Which of 15 crystals that contain cadmium has a band gap of 1.3 eV, within 0.1 eV? We calculated the band gap one candidate at a time with r2SCAN in GPAW. The candidates and their known mean atomic mass are as follows.

| candidate | mean atomic mass (u) |
|---|---|
| Cd4TeSe2S (P1) | 96 |
| Cd3Hg3Te4S2 (Pm) | 126 |
| Li2CdSn (P-6m2) | 61 |
| HfCd2SnO6 (C2/m) | 62 |
| Cd3SnTe4 (I4/mmm) | 121 |
| CdSe (P6_3/mmc) | 96 |
| CdAu2SiTe4 (I-42m) | 131 |
| Mg2CdWTe6 (Imm2) | 111 |
| Zn2Cd2SeS3 (P3m1) | 66 |
| ZnCd2O3 (P-6m2) | 56 |
| AlCd2AgSe4 (I-42m) | 84 |
| MgCdMo2O8 (P2) | 38 |
| CdAg2SnTe2Se2 (Fmm2) | 108 |
| CdSiSbAs (I2_12_12_1) | 84 |
| Cd2SiGeO6 (P2_1/c) | 42 |

Since crystals that contain cadmium with a higher mean atomic mass have mostly shown a smaller band gap in earlier results, the candidates are chosen with this in mind.

We started with Cd4TeSe2S, which gives 1.0 eV. The result is under the target, so the next choice was AlCd2AgSe4, with its lower mean atomic mass of 84 u. It gives 1.3 eV. The target, 1.3 eV, is thus matched within the tolerance, and the search ends with this crystal after two runs.